Using UPET and PET-MAD-S 1.6, we look for the pressure at which the calculated minimum optical phonon frequency of Zr2N2O (I4/mmm) equals 135.33 cm⁻¹, allowing a deviation of 1.00 cm⁻¹. The set of possible settings is fixed: runs can be made at 0, 1.5, 3 and 4.5 GPa, but not at any other value.

The first calculation, at 0 GPa, yields 159.54 cm⁻¹.

Since the first run already sat at an end of the range and came out too high, the search can only move the other way. 1.5 GPa gives 151.70 cm⁻¹.

A linear estimate from the last two runs puts the target at roughly 4.6 GPa. The nearest setting available is 4.5 GPa, which gives 135.03 cm⁻¹.

Since the value now falls within the tolerance, no further runs are needed, and the search finishes after three runs.

The table below lists every run described above, in the order in which it was carried out.

```
pressure (GPa)  min. optical phonon at Γ (cm⁻¹)
0                                        159.54
1.5                                      151.70
4.5                                      135.03
```